Out of 11 crystals that contain gallium, we look for one with a band gap of 2.4 eV, within 0.2 eV, and compute the band gap one candidate at a time with GLLB-SC in GPAW 26.7.0. We take the crystal structures as relaxed beforehand with PBEsol, and compute everything here on top of them. We start with what we have, the mean atomic mass of every candidate:

\begin{tabular}{lrr}
\hline
candidate & structure & mean atomic mass (u) \\
\hline
Ga2InSbP2 & I-4m2 & 73.00 \\
Ga6AsP5 & P-4m2 & 54.01 \\
Ga2SeS & Pmn2\_1 & 62.62 \\
YGaN2 & P3m1 & 46.66 \\
MgGa2GeN4 & I-4 & 36.55 \\
GaInBi2S6 & P-6m2 & 79.49 \\
ScGaO3 & R-3 & 32.54 \\
Al3GaSb3As & Cm & 73.86 \\
Ga2O3 & C2/c & 37.49 \\
Al2GaInSe6 & Pm & 71.23 \\
ScGaN2 & P-4m2 & 35.67 \\
\hline
\end{tabular}

Here the mean atomic mass helps us. For crystals that contain gallium, earlier results show that a higher mean atomic mass mostly means a smaller band gap, so we pick candidates accordingly.

First up is ScGaO3. It comes out at 7.4 eV. That lands too high. We choose GaInBi2S6, which has a higher mean atomic mass of 79.49 u, and get 1.0 eV. We take a linear estimate through the last two results: a mean atomic mass of about 69.22 u. The best match left is Al2GaInSe6, at 71.23 u, which gives 2.0 eV. That lands too low. We choose Ga2SeS, which has a lower mean atomic mass of 62.62 u, and get 2.3 eV. This crystal fits 2.4 eV, and the search ends here after four runs.